### Finding the pressure that gives CaC2 (I4/mmm) a chosen band gap

Let me now determine at which pressure the band gap of CaC2 (I4/mmm) equals 1.4 eV to within 0.1 eV. I calculate it with r2SCAN, running VASP. Runs are possible at 0, 5, 10, 15 and 20 GPa, and at no other settings.

I begin at 10 GPa, which gives 1.1 eV. This falls short of the target. To see which way the value moves, I add a run at 15 GPa and get 0.9 eV. Since the last step took me further from the target, I go to 5 GPa on the other side. There I get 1.4 eV. This is near enough to 1.4 eV, and the search is finished.